Finding the biaxial strain in the (0001) plane at which WMoTeS3 (P3m1) reaches a target band gap

The question addressed here is which biaxial strain in the (0001) plane brings the band gap of WMoTeS3 (P3m1) to 1.14 eV, to within 0.03 eV, and it is answered by a series of PBE0@PBE calculations with GPAW. The crystal structures were taken from an earlier relaxation with PBE+D3(BJ). Within the present set of calculations, the setting can take only the values -3, -1.5, 0, +1.5 and +3 %, and values in between are not accessible.

Starting at 0 %, we obtain 1.57 eV. The result lies above the target. One run alone does not reveal the direction in which to move, so we try +3 % next and obtain 1.14 eV. This lies within the tolerance around the target of 1.14 eV, so the search ends here after two runs.